I tried to identify which of 10 crystals of three elements has a longitudinal speed of sound matching 2.90 km/s within 0.10 km/s. For this I ran r2SCAN+D4 calculations in the unnamed code, one candidate at a time.

For each candidate, the volume per atom is known from earlier calculations, as shown in the following table.

| candidate | volume per atom (Å³) |
|---|---|
| Ga3InAs4 (P-43m) | 23.8 |
| GaAlAs2 (R3m) | 22.6 |
| K4Br3Cl (Im-3m) | 29.9 |
| CaMg2As2 (P-3m1) | 23.1 |
| ZnCdO2 (P3m1) | 13.8 |
| CaMg2N2 (P-3m1) | 13.0 |
| InAgS2 (R-3m) | 19.7 |
| CuAgBr2 (P-4m2) | 25.7 |
| Rb4Br3Cl (Im-3m) | 33.6 |
| CaMg2Sb2 (P-3m1) | 28.1 |

Since earlier results for crystals of three elements show that a larger volume per atom mostly means a lower longitudinal speed of sound, I used the volume per atom to decide where to look next. I started with CaMg2N2, which gave 8.66 km/s. To bring the result down, I went to Rb4Br3Cl, which has a larger volume per atom (33.6 Å³). Its result was 2.96 km/s. I took this crystal as the answer, having made two runs.